Calculations with r2SCAN in the unnamed code are used to answer one question: at which share of Mg replaced by Zn does MgCN2 (R-3m) reach a lattice parameter c of 14.0749 Å, within 0.0060 Å? The choice is restricted. Runs are possible at 0, 25, 50, 75 and 100 %, and not at values in between.

We start at 100 %. The result is 14.0003 Å.

The opening run, at one extreme of the settings, fell short of the target. Because of this, only settings on one side are left. We try 50 % next and obtain 14.0752 Å.

This is within the tolerance of the target, so the search ends after two runs.